At which strain along [001] under uniaxial stress does the volume per atom of MnCo (CsCl type) come to 11.450 Å³, within 0.008 Å³? Calculations with MS1 in VASP 6.6.1 are used to answer this. Runs are possible at 0, +1.5, +3 and +4.5 % only, so the answer has to be one of these settings.

A first run is made at +4.5 % and gives 11.549 Å³.

So far the result is too high, and because stretching a crystal usually gives it more volume, the search moves to +3 %. There the calculation gives 11.491 Å³.

According to a straight line through the two latest runs, the target should be met near +1.9 %. The nearest setting, +1.5 %, gives 11.447 Å³.

This is within the tolerance, and the search ends after three runs.